I searched for the biaxial strain in the (0001) plane at which the density of ZrN (NiAs type) comes to 7.923 g/cm³, with a tolerance of 0.030 g/cm³, running PBEsol in VASP 6.6.1. I can only run the calculations at -4.5, -3, -1.5 and 0 %, so the answer has to come from one of those settings.

I started at 0 % and got 7.404 g/cm³. So far the value is too low. We know that stretching a crystal usually lowers its density, so the next setting I tried was −3 %. It gave 7.737 g/cm³. The straight line through the last two results hits the target around −4.7 %. The closest setting is −4.5 %, and that gives 7.906 g/cm³. That meets the target within the tolerance, after three runs.